We seek the pressure at which Ge (diamond) attains a Young's modulus of 121 GPa, within 1 GPa, using PBEsol calculations in Quantum ESPRESSO 7.5. Calculations are, however, available only at 0, 1, 2 and 4 GPa, so the answer must be drawn from these settings alone.

At 0 GPa, the calculation yields 117 GPa.

At the extreme setting tried first, the value came out too low. This leaves only the settings on one side of it, and of these 1 GPa is the next to be tried, yielding 121 GPa.

With the target met to within the tolerance, nothing further is required.